# Screening of crystals with the fluorite structure for lattice parameter a

For 10 crystals with the fluorite structure, the question is which one reaches a lattice parameter a of 5.89 Å within 0.06 Å. One candidate after another is calculated with PET-OMat-S, using UPET. Each candidate's mean atomic mass, known beforehand, is given in the following table.

| candidate | mean atomic mass (u) |
|---|---|
| NiAs2 | 70 |
| TiBr2 | 69 |
| NiSi2 | 38 |
| ZrS2 | 52 |
| ZrH2 | 31 |
| SrI2 | 114 |
| SrH2 | 30 |
| TiAl2 | 34 |
| BaH2 | 46 |
| ZnF2 | 34 |

Earlier results for crystals with the fluorite structure show that those with a higher mean atomic mass mostly have a larger lattice parameter a, and this guides the choice. As a starting point, TiBr2 is calculated, giving a lattice parameter a of 6.68 Å. The value is above the target. Moving to a lower mean atomic mass, the search turns to BaH2 (46 u), which gives 6.35 Å. This is too high, so a crystal with a lower mean atomic mass comes next: TiAl2, whose mean atomic mass is 34 u. It gives 6.20 Å. Because the last result is too high, SrH2 is chosen next for its lower mean atomic mass, 30 u. It yields 5.87 Å. That crystal meets the target of 5.89 Å, and the search stops here.